This search looked for the shear strain between [11-20] and [1-100] that brought the band gap of LuSiO (R-3m) to 1.10 eV, within 0.01 eV, using HSE06 calculations in the unnamed plane-wave code. Only 0, +1.12, +2.25 and +3.38 % were available as settings for the runs.

The search began at 0 %, which gave 1.29 eV. Starting from an extreme setting gave a value that was too high. With every remaining setting on one side, +1.12 % was tried next, and the result was 1.24 eV. The straight line through the two latest points met the target at about +4.3 %. At +3.38 %, the nearest available setting, the result was 1.09 eV. This met the target within the tolerance. In all, three runs were made.